Screening crystals of space group Pm for a specified volume per atom

The question was which of 11 crystals of space group Pm has a volume per atom of 24.20 Å³, within 0.20 Å³. The volume per atom was calculated with rev-vdW-DF2 in Quantum ESPRESSO, for one candidate at a time. The mean atomic mass is already known for every candidate and is listed below:

\begin{tabular}{lr}
\hline
candidate & mean atomic mass (u) \\
\hline
HfSnTe2Se2 & 118 \\
Ge2Sn2TeSeS2 & 82 \\
GeSnSeS & 76 \\
Ge8Se7S & 73 \\
Ge2Sn2TeSe3 & 93 \\
Ge8Te4Se3S & 85 \\
Ge2Bi3SbTe8 & 137 \\
Ge3PbTeSe2S & 93 \\
Sn4Te2Se3S2O & 87 \\
Ge3PbSe3S & 87 \\
Al3B5N8 & 15 \\
\hline
\end{tabular}

Earlier results for crystals of space group Pm show that those with a higher mean atomic mass mostly have a larger volume per atom, and this was used to guide the choice of candidates.

First, Ge2Bi3SbTe8 was calculated, with a result of 32.13 Å³. The result exceeded the target, and Ge2Sn2TeSe3, whose mean atomic mass was 93 u, was chosen for its lower mean atomic mass. It gave 26.99 Å³. From a straight line through the last two results, a mean atomic mass of about 69 u would be needed. Ge8Se7S, with 73 u, is the closest of those left and gave 23.23 Å³. The last two results, joined by a straight line, reach the target at a mean atomic mass of about 78 u. The candidate nearest to this, GeSnSeS (76 u), gave 24.16 Å³. The target of 24.20 Å³ is met within the tolerance, so this crystal is the one that was sought.